One by one, 11 crystals of three elements are calculated with rSCAN in VASP, with the goal of finding a minimum direct gap of 0.359 eV within 0.080 eV. Structural relaxation had been carried out beforehand with PBE, and these structures were used without change. The following table gives the mean atomic mass, already available for all candidates.

```
candidate         structure  mean atomic mass (u)
HgZnTe2               P-4m2                   130
Cs6Br4O                R-3c                   103
BaAg2Se2              P-3m1                   102
La2MgO4              I4/mmm                    52
YNbO4                 P-4m2                    41
CdPbTe2              Pmn2_1                   144
Al3SbAs2              I-4m2                    59
CaSnO3     cubic perovskite                    41
Ga2AsP                  R3m                    61
ScAlN2                P-3m1                    25
NaLaO2                 R-3m                    48
```

Earlier results for crystals of three elements show that those with a higher mean atomic mass mostly have a smaller minimum direct gap. This trend guides the choice among the candidates.

Starting with BaAg2Se2, we obtain a minimum direct gap of 0.961 eV. Since the value is too high, we move to a crystal with a higher mean atomic mass, namely HgZnTe2 at 130 u. Its result is 0.315 eV. Since this result falls within the tolerance, this is the crystal that was sought, found after two runs.